The question here is at which pressure the lattice parameter c of NiAs (NiAs type) reaches 4.9403 Å, within 0.0050 Å. I answered it with PBEsol calculations in SIESTA. Only a fixed set of settings could be run, namely 0, 2.5, 5 and 10 GPa.

At 0 GPa, the first calculation yielded 4.9535 Å. The last result was too high, and because pressure usually shortens the lattice parameters, the following run used 5 GPa. It returned 4.9252 Å. A straight line through the last two runs reaches the target at about 2.3 GPa. The nearest available setting is 2.5 GPa, and it gave 4.9394 Å. This falls within the tolerance, and the search was complete.